Finding the biaxial strain in the (0001) plane that gives MoSe2 (P6_3/mmc) a chosen density

The question here is at which biaxial strain in the (0001) plane the density of MoSe2 (P6_3/mmc) reaches 7.30 g/cm³, to within 0.02 g/cm³. We answer it with PBE+D3(BJ) calculations in the unnamed code. The runs are restricted to -1.6, -0.8, 0, +0.8 and +1.6 %. No other settings can be used.

Starting at 0 %, the result is 7.12 g/cm³. So far the result is too low, and we know that stretching a crystal usually lowers its density. That points to −1.6 % as the next setting. It gives 7.30 g/cm³. That is close enough to the target of 7.30 g/cm³, and the search stops after two runs.